Which of these 14 crystals of space group P3m1 has a minimum direct gap of 0.814 eV, within 0.080 eV? We find out by calculating minimum direct gap for one candidate after another with PBE in VASP. The atomic positions and cells were relaxed with PBEsol first.

The table below gives the mean atomic mass for all candidates, known in advance.

```
candidate   mean atomic mass (u)
MgCdTeS                     74.1
SiSnC2                      42.7
Zn2CdHgS4                   71.5
Al3InN4                     31.5
Zn2CdHgSe4                  95.0
Al2GaSb3                    81.5
Ga6AsP5                     54.0
MgPbSe2                     97.4
Zr2SiGeO8                   34.3
AlInP2                      50.9
Sc2CS                       33.5
Zn2CdHgTe4                 119.3
TiSi5C6                     21.7
LiGaS2                      35.2
```

So to pick the next candidate, we lean on what earlier results show for crystals of space group P3m1: those with a higher mean atomic mass mostly have a smaller minimum direct gap.

1. The first candidate is Zn2CdHgSe4, which gives 0.205 eV.
2. This is too low. A crystal with a lower mean atomic mass is next. This is MgCdTeS, with a mean atomic mass of 74.1 u. It gives 0.695 eV.
3. Fitting a straight line through the last two results, we'd want a mean atomic mass of roughly 69.0 u. Zn2CdHgS4 comes closest among the rest at 71.5 u. It gives 0.797 eV.

That matches the target of 0.814 eV within the tolerance, so this crystal is the one we wanted.